Density across crystals of four elements: looking for a match

I am searching 11 crystals of four elements for a density of 3.80 g/cm³, within 0.20 g/cm³, calculating one candidate at a time with MACE-MPA-0 in MACE 0.3.16.

For each candidate I already have the mean atomic mass:

```json
[
  {"candidate": "Al2GaIn3N6", "structure": "Cm", "mean atomic mass (u)": 46.02},
  {"candidate": "BaCa2PbS", "structure": "P4/mmm", "mean atomic mass (u)": 91.35},
  {"candidate": "Si2Sn2SO7", "structure": "Cm", "mean atomic mass (u)": 36.47},
  {"candidate": "AlGaPN", "structure": "Pmc2_1", "mean atomic mass (u)": 35.42},
  {"candidate": "Li4ZnGeO4", "structure": "C2/m", "mean atomic mass (u)": 22.98},
  {"candidate": "HfTaMoSi6", "structure": "P2", "mean atomic mass (u)": 69.32},
  {"candidate": "Zr2TiGeO8", "structure": "C222", "mean atomic mass (u)": 35.91},
  {"candidate": "CsLiZnF4", "structure": "P4/mmm", "mean atomic mass (u)": 40.17},
  {"candidate": "Na2AlBC2", "structure": "P-6m2", "mean atomic mass (u)": 17.97},
  {"candidate": "CaGaSnH", "structure": "P3m1", "mean atomic mass (u)": 57.38},
  {"candidate": "HfNbGe2O8", "structure": "P422", "mean atomic mass (u)": 45.39}
]
```

For crystals of four elements, earlier results suggest that when the mean atomic mass is higher, the density is mostly higher as well. That guides my next pick.

1. I started with Li4ZnGeO4 and got 3.54 g/cm³.
2. That falls short, so I went to a higher mean atomic mass with Zr2TiGeO8 (35.91 u): 4.53 g/cm³.
3. Too high. I moved to AlGaPN, whose mean atomic mass is lower (35.42 u), and got 3.81 g/cm³.

Close enough to 3.80 g/cm³. This is the one.